An electronic permittivity of 7.0, to within 0.2, is the aim of a search among 10 crystals that contain selenium. Candidates are calculated one at a time with PBE+D3(BJ) in the unnamed code. The table below lists the minimum direct gap of the candidates as known from earlier calculations.

```
candidate,structure,minimum direct gap (eV)
AlCuSe2,R-3m,1.726
Al2Ga2Se3S,P3m1,1.593
Al4TeSe2S,P3m1,1.354
WMoSe4,P-3m1,1.320
Al4Se3S,P3m1,2.229
Al2SeS,P-3m1,2.356
W4SeS7,P3m1,1.370
ZnSe,P4/nmm,1.560
W4SeS7,R3m,1.604
Sn2SeS3,P-3m1,1.233
```

It is known from earlier results for crystals that contain selenium that the electronic permittivity is mostly lower when the minimum direct gap is larger. The search is directed accordingly.

1. An electronic permittivity of 9.1 is obtained for the first candidate, Sn2SeS3.
2. Too high a value is obtained, so the search moves to a larger minimum direct gap. For Al2Ga2Se3S, with 1.593 eV, the result is 7.0.

The target value of 7.0 is reached with this crystal, after two runs in total.